For ZrO2 (P4_2/nmc), the question is which pressure gives an elastic constant C12 of 307 GPa within 4 GPa. Each run is a PBEsol calculation in VASP 6.6.1. Calculations are available only at 0, 5, 10, 15 and 20 GPa.

A first calculation at 0 GPa yields 223 GPa. A value below the target at the end of the range leaves only one direction open. The run with 10 GPa comes next and gives 265 GPa.

A straight line through the last two runs reaches the target at about 20.0 GPa. The nearest available setting, 20 GPa, gives 309 GPa. This is within the tolerance of the target, and the search ends after three runs.

The runs described above appear in the following table in order of execution.

```
pressure (GPa),C12 (GPa)
0,223
10,265
20,309
```